**Tuning the density of IrRu5 (R32) by strain along [11-20] under uniaxial stress**

Target: a density of 14.272 g/cm³ for IrRu5 (R32), within 0.010 g/cm³. Setting: strain along [11-20] under uniaxial stress. Method: r2SCAN in VASP 6.6.1. Calculations are available only at -3, -2, -1 and 0 %.

A first run at -3 % yields 14.347 g/cm³. Because stretching a crystal usually lowers its density, a result that is too high points to -2 %. That setting gives 14.276 g/cm³. This value is close enough to 14.272 g/cm³. The search is complete after two runs.